## The change in volume per atom of TaVC2 (P-6) as a function of pressure

We searched for the pressure that brought the change in volume per atom of TaVC2 (P-6) to -1.89 %, to within 0.30 %, using PBEsol calculations in VASP. Only a fixed set of settings was available for the simulations: 5, 10, 15 and 20 GPa.

The search began at 15 GPa, which gave -5.33 %. Too low, and with only one point the direction was unknown. A second run at 10 GPa gave -3.64 %. A straight line through the last two runs reached the target at about 4.8 GPa. The nearest available setting was 5 GPa, which gave -1.87 %. The value was within the tolerance of the target, which ended the search after three runs.